### Searching films that contain tin for a target surface energy

The aim is a surface energy of 0.35 J/m² (within 0.03 J/m²) among 9 films that contain tin. PBE calculations in VASP treat one candidate at a time. From earlier calculations, the mean nearest-neighbour distance of every candidate is already known and is given in the following table.

| candidate | crystal structure | film | mean nearest-neighbour distance (Å) |
|---|---|---|---|
| Cu2AgSn(100) | Ama2 | 6.7 Å | 2.685 |
| Sr2ZrSnO6(100) | I4/m | 11.6 Å | 2.145 |
| CsRbSnBr6(110) | F-43m | 7.9 Å | 2.874 |
| AuPdSn2(11-20) | P-3m1 | 8.5 Å | 2.748 |
| ZnSnSb2(110) | I-42d | 4.5 Å | 2.700 |
| CuAuSn8(010) | C222 | 17.6 Å | 2.797 |
| AuSn2(100) | Pbca | 7.1 Å | 2.765 |
| GeSnN2(010) | Ima2 | 11.7 Å | 1.941 |
| Ga3Sn(010) | Cm | 7.8 Å | 2.605 |

Within films that contain tin, previous results link a larger mean nearest-neighbour distance mostly to a lower surface energy. The next candidate is chosen with this in mind. The first candidate, AuSn2(100), gives a surface energy of 0.52 J/m². Since the value is too high, CsRbSnBr6(110) is tried next, having a larger mean nearest-neighbour distance of 2.874 Å. It yields 0.06 J/m². Following a straight line through the last two results points to a mean nearest-neighbour distance of roughly 2.805 Å. The nearest candidate, CuAuSn8(010) with 2.797 Å, gives 0.34 J/m². Matching the target of 0.35 J/m², this crystal is the one sought, found after three runs.